Adjusting pressure to reach a target lattice parameter a in LaInSb (I4_1md)

At which pressure does LaInSb (I4_1md) have a lattice parameter a of 4.308 Å, to within 0.002 Å? Calculations with r2SCAN in the unnamed plane-wave code are used to answer this. Runs are possible only at the following settings: 0, 0.5, 1, 1.5 and 2 GPa.

Starting at 0 GPa, the calculation gives 4.351 Å. The value so far is too high. Because pressure usually shortens the lattice parameters, the next run uses 1 GPa, which gives 4.328 Å. From the last two runs, a straight line puts the target at about 1.87 GPa. Closest to that is 2 GPa, with a result of 4.307 Å. Being within the tolerance, this result concludes the search.